This entry determines, by PBEsol calculations in GPAW, the biaxial strain in its plane at which GeSb2S4 (single layer) attains a film height of 9.90 Å within 0.01 Å. For this question I am restricted to runs at -1, -0.5, 0, +0.5 and +1 %.

I start at 0 % and obtain 9.81 Å. The value is below the target. A single run does not tell me the direction, so I try +1 % next and get 9.70 Å.

Drawing a straight line through the two latest results, I expect the target at roughly -0.82 %. The nearest setting I can use is -1 %. It gives 9.90 Å. This is within the tolerance, so I stop here.